Using PBE in VASP, we looked for the biaxial strain in the (010) plane at which the density of ZrPtSi2 (Pmn2_1) equals 9.01 g/cm³ to within 0.02 g/cm³. Runs are only possible at the following settings: -2.4, -1.2, 0, +1.2 and +2.4 %.

The first run, at 0 %, gives 8.93 g/cm³.

Our current value is too low. Physics points the way here: stretching a crystal usually lowers its density. Following that, we moved to -1.2 % and obtained 9.02 g/cm³. This lies within the tolerance of the target, so the search ends here, after two runs.